The question here is which of 16 bismuth-doped crystals has a maximum gap near the Fermi level of 1.53 eV, within 0.10 eV. The maximum gap near the Fermi level is calculated for one candidate at a time with PBEsol in VASP 6.6.1.

The following table gives the change in volume per atom of the candidates, taken from calculations made earlier.

| candidate | crystal structure | defect | change in volume (%) |
|---|---|---|---|
| Ba2SnO4 | I4/mmm | Bi-doped, cell of 35 atoms | 2.44 |
| SiGe2SnO8 | C2 | Bi-doped, cell of 24 atoms | 6.07 |
| HfCdB2O6 | R-3 | Bi-doped, cell of 40 atoms | 3.93 |
| GeSn3O8 | Immm | Bi-doped, cell of 24 atoms | 3.28 |
| RbGaSbH | P3m1 | Bi-doped, cell of 36 atoms | 0.57 |
| AlB2Sb2As | P3m1 | Bi-doped, cell of 24 atoms | 1.00 |
| Ta2Cd2O7 | Fd-3m | Bi-doped, cell of 44 atoms | 1.13 |
| Si5Sn | I-4m2 | Bi-doped, cell of 30 atoms | 0.39 |
| Cs2SnI6 | Fm-3m | Bi-doped, cell of 36 atoms | 0.57 |
| Mg3Pb3SeS5 | P3m1 | Bi-doped, cell of 48 atoms | -0.32 |
| Li2TiGeO5 | P4/nmm | Bi-doped, cell of 36 atoms | 4.07 |
| Mg4TeSe3 | P-43m | Bi-doped, cell of 32 atoms | 1.99 |
| BaZr2PbO6 | Pmm2 | Bi-doped, cell of 40 atoms | 0.53 |
| Mg3TeC | Pm-3m | Bi-doped, cell of 40 atoms | 0.19 |
| K2PdCl4 | P4/mmm | Bi-doped, cell of 28 atoms | 1.90 |
| Ag3SbS3 | R3c | Bi-doped, cell of 28 atoms | 0.23 |

Earlier results for bismuth-doped crystals indicate that a larger change in volume per atom mostly goes with a larger maximum gap near the Fermi level, and the workflow uses this to choose among the candidates.

1. Starting the search, Bi-doped Mg3Pb3SeS5 is calculated first and gives 0.28 eV.
2. The result falls short of the target, so the search moves to Bi-doped K2PdCl4, whose change in volume per atom of 1.90 % is larger. It gives 1.54 eV.

Since the result lies within the tolerance around the target of 1.53 eV, this crystal is the one sought, and the search is complete.